The question here is which of 12 crystals of space group Cmmm reaches a density of 5.393 g/cm³, give or take 0.300 g/cm³. We calculated the density one candidate at a time, using PBE in Quantum ESPRESSO 7.5. The table below lists the mean atomic mass of each candidate, which we already know.

| candidate | mean atomic mass (u) |
|---|---|
| La2ScAl3O9 | 36.5 |
| HfSn3O8 | 55.2 |
| Cs4Br3Cl | 100.9 |
| CrIrO4 | 51.4 |
| ZnAg3 | 97.2 |
| NbW5 | 168.7 |
| NbIrW2O8 | 65.1 |
| Ba2I2O | 108.9 |
| MgZnF4 | 27.6 |
| LiNiF4 | 23.6 |
| MnGeO4 | 31.9 |
| Ir3WO8 | 74.0 |

For crystals of space group Cmmm, a higher mean atomic mass usually goes along with a higher density, based on earlier results. This helped us choose the next candidate. We started with ZnAg3, which gives 9.440 g/cm³. Since this is too high, the next candidate should have a lower mean atomic mass. We chose CrIrO4 (51.4 u) and got 8.282 g/cm³. This is higher than we want, so we went to LiNiF4, whose mean atomic mass of 23.6 u is lower. We get 3.644 g/cm³. From a straight line through the last two results, the target lies at a mean atomic mass of about 34.1 u. The nearest candidate left is MnGeO4, with 31.9 u, giving 5.493 g/cm³. That is close enough, so this is the one.